# Finding the biaxial strain in the (100) plane at which SiO2 (I-4m2) has a given strain normal to the plane

Find the biaxial strain in the (100) plane for which the strain normal to the plane of SiO2 (I-4m2) equals −1.2 %, within 0.1 %. The calculations use PBEsol and run in VASP. Calculations are available only at -1.5, -0.75, +0.75 and +1.5 %.

First, a run at +0.75 %. This gives −0.6 %. We have a value that is too high. It is known that a crystal that is stretched in a plane usually gets thinner across it. This points to +1.5 % as the next setting. That run gives −1.2 %. This is within the tolerance, so the search ends.